# Search among crystals of two elements for a given effective electron mass

The target was an effective electron mass of 0.17 mₑ, within 0.01 mₑ, among 10 crystals of two elements. Each candidate was calculated separately with LDA in Elk 10.4.9. The crystal structures had been relaxed beforehand with r2SCAN. The band gap of each candidate was known from earlier calculations and is listed in the table below.

```
candidate    structure  band gap (eV)
CdF2          fluorite          2.794
AgBr         rock salt          0.381
SrS          rock salt          2.297
InF          rock salt          0.838
CsAu         CsCl type          0.917
CdS        zinc blende          0.806
MgS          rock salt          2.572
AgCl         rock salt          0.615
CaS          rock salt          2.163
CaSe         rock salt          1.903
```

In earlier results for crystals of two elements, those with a larger band gap had mostly shown a larger effective electron mass. The candidates were selected on this basis.

First, CaS was calculated, giving 0.41 mₑ. This was too high, so a crystal with a smaller band gap came next: AgBr, with 0.381 eV. It gave 0.18 mₑ. This crystal met the tolerance, and the search stopped after two runs.